Among 13 crystals of space group I4/m, I am looking for one with a volume per atom of 49.14 Å³, within 0.80 Å³. I calculate the volume per atom one candidate at a time with PET-MAD-S 1.6 in UPET. The candidates are listed below with their known values of mean atomic mass.

| candidate | mean atomic mass (u) |
|---|---|
| Ba2CaWO6 | 59.5 |
| ScCd4 | 98.9 |
| Sc5PN4 | 31.2 |
| Zr4HfN5 | 61.3 |
| Cs4SnPb3I12 | 139.7 |
| Ba2CaTeO6 | 53.8 |
| Ba2CaWSe6 | 97.2 |
| Ba2CaWS6 | 69.1 |
| Ga2Te5 | 111.1 |
| Sr2TiSnO6 | 43.8 |
| Ba2Zr6BCl17 | 55.2 |
| WMo4 | 113.5 |
| TaNb4N5 | 62.3 |

Earlier results for crystals of space group I4/m show that those with a higher mean atomic mass mostly have a larger volume per atom, and I used this to guide my choice.

1. I started with TaNb4N5. Its volume per atom comes out as 10.86 Å³.
2. The value is below the target. I therefore chose Cs4SnPb3I12, with its higher mean atomic mass of 139.7 u, and got 48.80 Å³.

This is the crystal I was looking for, so the search ends after two runs.